Among 9 crystals that contain chlorine, we look for one whose minimum direct gap comes to 1.9 eV, allowing 0.1 eV. The minimum direct gap is obtained with LAK in VASP, candidate by candidate. The crystal structures had been relaxed beforehand with r2SCAN. As a guide, the known mean atomic mass of each candidate is collected in the table that follows.

| candidate | structure | mean atomic mass (u) |
|---|---|---|
| CsLuBr2Cl2 | R3m | 89.76 |
| Li5Cl2F3 | R-3m | 16.26 |
| Ca6Sb3Br2Cl | P31m | 66.75 |
| Cs2GeSnBr2Cl4 | I4/mmm | 75.88 |
| SrAgSCl | P4/nmm | 65.75 |
| Cs2GeCl6 | Fm-3m | 61.24 |
| KClO3 | R3m | 24.51 |
| CsRbIn2Cl6 | F-43m | 66.07 |
| CsAlBr2Cl2 | R3m | 65.10 |

Earlier results for crystals that contain chlorine show that those with a higher mean atomic mass mostly have a smaller minimum direct gap. This trend guides the choice of candidates.

Calculated first, Cs2GeCl6 has a minimum direct gap of 2.9 eV. Since the value exceeds the target, the search moves to Cs2GeSnBr2Cl4, whose mean atomic mass of 75.88 u is higher. Its result is 0.9 eV. According to a straight line through the two most recent results, the target corresponds to a mean atomic mass of about 68.56 u. Of the crystals not yet calculated, Ca6Sb3Br2Cl, with 66.75 u, lies nearest, and it gives 1.8 eV. Since this falls within the tolerance, the search is complete and this crystal is the answer.